# Tuning the band gap of Sc2AlInN4 (P-4m2) by strain along [100] under uniaxial stress

Calculations with PBE in CP2K 2026.2 are used to find a suitable strain along [100] under uniaxial stress for Sc2AlInN4 (P-4m2). The target is a band gap of 1.637 eV. The tolerance is 0.008 eV. Calculations are restricted to the settings -2.25, -1.5, -0.75 and 0 %.

The starting setting is 0 %. The calculated value there is 1.704 eV.

With -0.75 %, the second run gives 1.693 eV. It is chosen because the first run, made at the end of the range, gave a value that is too high. Only one side of the range was left to search.

The direction was right, but the step was too small. A run at -1.5 %, further along, follows. The result is 1.658 eV.

The linear estimate through the two latest points is -1.95 %. Rounded to an available setting, this is -2.25 %. The calculation there gives 1.619 eV.

The results for the neighbouring settings -2.25 % and -1.5 % enclose the target of 1.637 eV. Both lie outside the tolerance. The workflow reports -2.25 % as the closest, with 1.619 eV. A straight line through the two results crosses the target at about -1.90 %.

The table that follows gives all runs in the sequence in which they were carried out.

\begin{tabular}{lr}
\hline
strain (\%) & band gap (eV) \\
\hline
0 & 1.704 \\
-0.75 & 1.693 \\
-1.5 & 1.658 \\
-2.25 & 1.619 \\
\hline
\end{tabular}